# Finding the biaxial strain in the (0001) plane that gives TaGe2Sb (R3m) a desired density

We next determine the biaxial strain in the (0001) plane that gives TaGe2Sb (R3m) a density of 8.92 g/cm³, within 0.02 g/cm³, through a series of r2SCAN+rVV10 calculations in VASP 6.6.1. Runs are available at 0, +1, +2 and +3 % and at no other settings.

The first run, at 0 %, gives 9.03 g/cm³. The value so far is too high. Since stretching a crystal usually lowers its density, the next run moved to +1 %, which gave 8.91 g/cm³. This is within the tolerance of the target value, so the search ends here after two runs.